Here we look for a share of Ga replaced by Al that brings the maximum zone-centre vibration frequency of Ga2TeSe (P-6m2) to 295.3 cm⁻¹. The tolerance is 8.0 cm⁻¹. The runs use PBE+D3(BJ) in the unnamed plane-wave code. The calculations can be done at 0, 25, 50, 75 and 100 %. No other settings are available.

The first try is at 25 %, and it gives 385.6 cm⁻¹.

That is too high. One run does not tell us which way to go, so we try a second setting, 0 %. It gives 292.2 cm⁻¹.

That falls within the tolerance. We are done after two runs.

Between the runs, interpolation gives about 0.8 % for exactly 295.3 cm⁻¹.